### Pressure needed for a chosen lattice parameter a in Pb3Te2Se (P-3m1)

Question: at which pressure does the lattice parameter a of Pb3Te2Se (P-3m1) reach 4.522 Å, within 0.005 Å? We answer this with PET-OMat-S calculations in UPET 0.3.1. Runs can be done at 0, 1, 2 and 3 GPa and nowhere else. Any answer has to come from one of these settings.

At 0 GPa, the first calculation gives 4.556 Å.

The last result is too high. The relevant physics is that pressure usually shortens the lattice parameters. 1 GPa lies on the side this suggests. Its result is 4.523 Å.

This value is close enough to the target of 4.522 Å. The search took two runs.